A crystal of required effective hole mass, sought among crystals of space group I-4m2

This entry seeks a crystal with an effective hole mass of 1.9 mₑ, within 0.1 mₑ, among 15 crystals of space group I-4m2. Each candidate is calculated in turn with PBE, using VASP 6.6.1.

The minimum direct gap of each candidate is known from earlier calculations and is listed below.

```
candidate	minimum direct gap (eV)
MgZn4O5	1.02
Al3SbAs2	1.07
Na5SrCaP3	0.81
AlIn2N3	0.41
Zn4CdTe5	0.91
ScNbSi2O8	3.02
Zn4CdS5	1.69
NbGaO4	1.90
Mg2Zn3O5	1.53
ScTaO4	2.99
Ga2In3P5	0.72
Mg2HgTe2Se	0.72
Ga5As3P2	0.66
Al2GaP2N	0.37
AlGa4P5	1.61
```

The choice is guided by earlier results for crystals of space group I-4m2, in which a larger minimum direct gap is mostly accompanied by a larger effective hole mass. AlGa4P5 is taken first. Its effective hole mass is 0.2 mₑ. With the result below the target, ScNbSi2O8 follows, having a minimum direct gap of 3.02 eV, which is larger. Its result is 2.6 mₑ. The value lies above the target, so Zn4CdS5, whose minimum direct gap of 1.69 eV is smaller, is calculated next, giving 0.4 mₑ. The value lies below the target, so ScTaO4, whose minimum direct gap of 2.99 eV is larger, is calculated next, giving 1.9 mₑ. As the value meets the target of 1.9 mₑ within the tolerance, the search ends with this crystal.